At which biaxial strain in the (0001) plane does the mean nearest-neighbour distance of ScAlInN3 (P3m1) come to 2.179 Å, within a tolerance of 0.001 Å? This is established through calculations with PET-OMAD-S using UPET 0.3.1. Results can be obtained at -1, -0.5, 0, +0.5 and +1 %, and at no other settings.

The starting point is 0 %, which gives 2.167 Å. The result so far is too low. The relation that stretching a crystal usually moves its atoms apart determines the side on which the search continues, and the calculation at +0.5 % yields 2.173 Å. Drawing a straight line through the two most recent runs gives an estimate of about +1.00 %. Of the available settings, +1 % lies nearest, and the run there gives 2.179 Å. This agrees with the target within the tolerance, so no further calculation is required.